The target is a maximum zone-centre phonon frequency without LO shift of 673 cm⁻¹, within 10 cm⁻¹, and the candidates are 11 crystals that contain aluminium. Calculations with PET-MAD-S 1.6+D3(BJ) in UPET are run for one candidate after another. Previous calculations have determined the mean nearest-neighbour distance of each candidate. These values are collected in the table below.

| candidate | structure | mean nearest-neighbour distance (Å) |
|---|---|---|
| Al3Ga5Te8 | P3m1 | 2.5631 |
| Al4GaP5 | Imm2 | 2.3568 |
| Sc4AlN5 | C2/m | 2.1542 |
| Al3Sb2As | P3m1 | 2.5564 |
| AlGa4As5 | R3m | 2.4419 |
| ScAlN2 | P-4m2 | 1.9600 |
| AlF3 | R-3c | 1.8024 |
| Al2AsP | R3m | 2.3845 |
| AlBP2 | P3m1 | 2.0772 |
| AlGa3In3P7 | R3m | 2.3882 |
| AlB5PN5 | Cm | 1.5154 |

The choice of candidates is guided by earlier results for crystals that contain aluminium: there, a larger mean nearest-neighbour distance mostly comes with a lower maximum zone-centre phonon frequency without LO shift.

For the first candidate, ScAlN2, the calculation gives 688 cm⁻¹. The result is above the target. The search therefore moves to a crystal with a larger mean nearest-neighbour distance, AlBP2 (2.0772 Å), which gives 706 cm⁻¹. The calculation for AlBP2 did not follow the rule of thumb and moved away from the target. This means the mean nearest-neighbour distance does not account for everything, and further candidates are tried. Because the value is too high, the search turns to Sc4AlN5, which has a larger mean nearest-neighbour distance (2.1542 Å). The calculation gives 678 cm⁻¹. This value matches 673 cm⁻¹ within the tolerance, so this crystal is the one that was looked for.